I looked for the biaxial strain in the (0001) plane at which ZnSiN2 (R3m) has a volume per atom of 9.823 Å³, allowing 0.030 Å³ either way, and used SevenNet-l3i5+D3(BJ) in SevenNet for every run. The available settings are -4.5, -3, -1.5 and 0 %. No runs are possible between or beyond these values.

The first run, at 0 %, gave 10.474 Å³. The current value is too high. Stretching a crystal usually gives it more volume, so I chose −3 % as the next setting. It gave 10.026 Å³. The last two runs put the target at about −4.4 % on a straight line. At −4.5 %, the nearest available setting, I got 9.805 Å³. Since this lies within the tolerance, no further runs were needed. The search took three runs in total.